The task here is to find the pressure that brings the mean nearest-neighbour distance of NbAlRu2 (Heusler) to 2.6405 Å, with a tolerance of 0.0020 Å. The answer comes from calculations with PBEsol using VASP. Calculations are available only at the following settings: 0, 3, 6, 9 and 12 GPa.

The search begins at 9 GPa, where the result is 2.6222 Å.
The value so far is too low. Since pressure usually brings the atoms closer together, the next setting should lie on the side this indicates, so we try 6 GPa. It gives 2.6315 Å.
If we draw a straight line through the last two results, it meets the target near 3.1 GPa. We run at 3 GPa, the closest setting available, and obtain 2.6413 Å.
The search therefore ends after three runs, since the result is within the tolerance.

For reference, the runs described above are collected in the following table, in the order they were carried out.

```
pressure (GPa)  mean nearest-neighbour distance (Å)
9                                            2.6222
6                                            2.6315
3                                            2.6413
```